Dependence of the in-plane stress of Y3InC (Pm-3m) on biaxial strain in the (110) plane

Calculations with r2SCAN, performed in VASP, were used to establish at which biaxial strain in the (110) plane the in-plane stress of Y3InC (Pm-3m) came to -5.277 GPa within a tolerance of 0.500 GPa. No settings other than -2.4, -1.2, +1.2 and +2.4 % could be used for the runs.

A first calculation was carried out at +1.2 % and gave 2.281 GPa.

The current value was too high, and because more stretching needs more tensile stress, the search turned to the side this implied. At -1.2 % the result was -2.478 GPa.

Drawing a straight line through the two most recent results gave an estimate of about -2.6 %. At -2.4 %, the nearest setting available, the value was -5.184 GPa.

This value satisfied the tolerance set for the target, and the search finished after three runs in total.